**A wanted electron affinity for LiF (rock salt), reached by changing the thickness of a film with (110) faces**

Search over thickness of a film with (110) faces for LiF (rock salt). Target electron affinity: 0.961 eV within 0.001 eV. Each run is a PBE calculation in CP2K. Before these calculations, the geometries were relaxed with r2SCAN. The available settings are 4.3, 7.2, 10.1 and 12.9 Å. No others can be run.

At 12.9 Å, the first calculation gives 0.959 eV.

An extreme setting was used for the first run. The value it gave was too low. The search can only move one way from there. 10.1 Å came next. It gave 0.961 eV.

The value is within the tolerance. The target was 0.961 eV. Runs made: two runs.